The task is to find, among 15 crystals of four elements, a crystal whose elastic constant C12 is 73 GPa, within 7 GPa. Each candidate is calculated in turn with SevenNet-l3i5+D3(BJ) as implemented in SevenNet 0.13.0.

Values of the formation energy are already available for all candidates from earlier calculations and are summarized in the following table.

```json
[
  {"candidate": "TaAlPb2O6 (P4/mmm)", "formation energy (eV/atom)": -2.2685},
  {"candidate": "LaScTa2O8 (I-4)", "formation energy (eV/atom)": -3.1837},
  {"candidate": "Ba2SnPbO6 (Fm-3m)", "formation energy (eV/atom)": -2.0430},
  {"candidate": "Ti2SiGeO8 (I-4m2)", "formation energy (eV/atom)": -2.5422},
  {"candidate": "BaCaSn2O6 (P4/mmm)", "formation energy (eV/atom)": -2.2523},
  {"candidate": "HfSnSe3S (P3m1)", "formation energy (eV/atom)": -0.9391},
  {"candidate": "YBe2N2Cl (P-6m2)", "formation energy (eV/atom)": -1.0924},
  {"candidate": "Cs2GeI3Cl3 (R3m)", "formation energy (eV/atom)": -1.3488},
  {"candidate": "Cs2SnI4Br2 (I4/mmm)", "formation energy (eV/atom)": -1.3235},
  {"candidate": "HfSn3Se6S2 (P3m1)", "formation energy (eV/atom)": -0.6727},
  {"candidate": "HfZn2GeO6 (R3)", "formation energy (eV/atom)": -2.1326},
  {"candidate": "MgCdSn2O6 (R3)", "formation energy (eV/atom)": -1.8448},
  {"candidate": "ZrHfGe2O8 (I-4)", "formation energy (eV/atom)": -2.6362},
  {"candidate": "Al2In3As3P2 (R3m)", "formation energy (eV/atom)": -0.2897},
  {"candidate": "Na2NbBiO6 (R3)", "formation energy (eV/atom)": -1.8073}
]
```

For crystals of four elements, earlier results indicate that the elastic constant C12 is mostly lower when the formation energy is higher. The search makes use of this.

We start with HfZn2GeO6, which gives 161 GPa. With the result above the target, we continue with HfSnSe3S, whose formation energy is higher at -0.9391 eV/atom. It gives 38 GPa. From the last two results, a linear estimate suggests a formation energy of about -1.2787 eV/atom. We therefore calculate Cs2SnI4Br2, whose formation energy of -1.3235 eV/atom is the closest left, and obtain 8 GPa. Contrary to the rule of thumb, Cs2SnI4Br2 takes the result further from the target. The formation energy evidently does not decide alone, and we continue. Since the result is too low, the next candidate should have a lower formation energy. We choose Ba2SnPbO6, with -2.0430 eV/atom, and obtain 74 GPa. No further crystals need to be examined, since this one meets the target within the tolerance.